Using VASP with SCAN, the effective electron mass is calculated for candidates from 8 crystals of space group Pmm2, one at a time, until one reaches 0.17 mₑ within 0.03 mₑ. Structural relaxation was carried out separately, with PBEsol, before the present calculations were run. Earlier calculations give the following values of minimum direct gap for the candidates.

```
candidate   minimum direct gap (eV)
Sr2ZrHfO6                      4.39
KNaAgI3                        2.81
Sr2HfTiO6                      3.18
AlGaInAs3                      0.72
Ba3ZrTi2O9                     2.99
Sr2ZrSnO6                      3.66
Sr2ZrPbO6                      1.72
Ti2SnPb3O9                     2.48
```

Previous results show a tendency, within crystals of space group Pmm2, for a larger minimum direct gap to go with a larger effective electron mass. This informs the order in which candidates are examined. Sr2HfTiO6 is taken first, and its effective electron mass is 1.56 mₑ. The result lies above the target. The next choice, AlGaInAs3, has a smaller minimum direct gap of 0.72 eV and gives 0.06 mₑ. With the value below the target, a candidate with a larger minimum direct gap is needed, and Ti2SnPb3O9 (2.48 eV) gives 0.60 mₑ. With the value above the target, a candidate with a smaller minimum direct gap is needed, and Sr2ZrPbO6 (1.72 eV) gives 0.30 mₑ. On the basis of the search rule and the values obtained, the required minimum direct gap lies between 0.72 eV and 1.72 eV. None of the candidates not yet calculated has a minimum direct gap in this interval, and the search therefore stops here. The nearest value obtained was 0.06 mₑ, for AlGaInAs3.